The task: find the biaxial strain in the (001) plane at which ZnCu2SiTe4 (I-42m) has a band gap of 0.41 eV, give or take 0.01 eV. Calculations with PBEsol+U, run in VASP, will answer it. Before these calculations, the crystal structures had been relaxed with HSE06. Before you choose, check which settings are available. The calculations exist only for 0, +0.8, +1.6 and +2.4 %.

Our first try is at 0 %, and it gives 0.49 eV.

Because we started at an extreme setting and the result was too high, there is only one direction left to go. Next comes +0.8 %, which gives 0.45 eV.

Using a straight line through the two latest results, the estimate is about +1.60 %. The closest setting we can use is +1.6 %, and it yields 0.42 eV.

This result is close enough to the target of 0.41 eV, and the search stops here after three runs.

Here is a summary of all the runs, arranged in the order in which they were performed.

```
strain (%),band gap (eV)
0,0.49
0.8,0.45
1.6,0.42
```